### Finding the biaxial strain in the (0001) plane that gives Mo2Se3S (P-6m2) a chosen in-plane stress

The question is at which biaxial strain in the (0001) plane the in-plane stress of Mo2Se3S (P-6m2) reaches 1.707 GPa, within 0.400 GPa. Calculations with PBE+D3(BJ) in VASP 6.6.1 answer it. Each run must use one of the settings -1.5, -0.75, +0.75 and +1.5 %.

Starting at −1.5 % gives a value of −3.681 GPa. It is known that more stretching needs more tensile stress. The value reached so far is too low. The next run therefore uses +0.75 %. Its result is 1.755 GPa. This value counts as a match for the target of 1.707 GPa. The search ends here. A value of exactly 1.707 GPa is expected near +0.730 %, by interpolation between the runs.